## A search over share of Ca replaced by Ba for a target volume per atom of Ca3SbN (Pm-3m)

We want to find the share of Ca replaced by Ba at which the volume per atom of Ca3SbN (Pm-3m) reaches 23.2 Å³, within 0.5 Å³. To answer this, we run calculations with PBE in VASP. Only the settings 0, 33.3, 66.7, 83.3 and 100 % are open to us for calculations.

At 66.7 %, our first run yields 30.5 Å³. Because the result is too high and one run gives no direction, we add a run at 33.3 %, which yields 27.1 Å³. The direction is right but the step is too small. At 0 %, further along, the result is 23.2 Å³. The result falls within the tolerance, so no further run is needed.